# Tuning the volume per atom of TiNbN2 (P4/mmm) by biaxial strain in the (001) plane

The question addressed here is what biaxial strain in the (001) plane gives TiNbN2 (P4/mmm) a volume per atom of 10.413 Å³, allowing a deviation of 0.030 Å³. It is answered by calculations with PBE in VASP 6.6.1. Results can be obtained at -1.5, -0.75, 0, +0.75 and +1.5 %, but not at intermediate or further settings.

The value obtained at 0 %, the starting point, is 10.242 Å³.

So far the value is too low. It is known that stretching a crystal usually gives it more volume. The search therefore continues with +1.5 %, and the result is 10.494 Å³.

From a linear estimate based on the last two runs, about +1.02 % is expected to give the target. The calculation is therefore run at +0.75 % and returns 10.364 Å³.

Between the adjacent settings +0.75 % and +1.5 %, the results bracket the target of 10.413 Å³, yet both lie outside the tolerance. The best available choice is therefore +0.75 %, which gives 10.364 Å³. By linear interpolation, the target corresponds to about +1.03 %.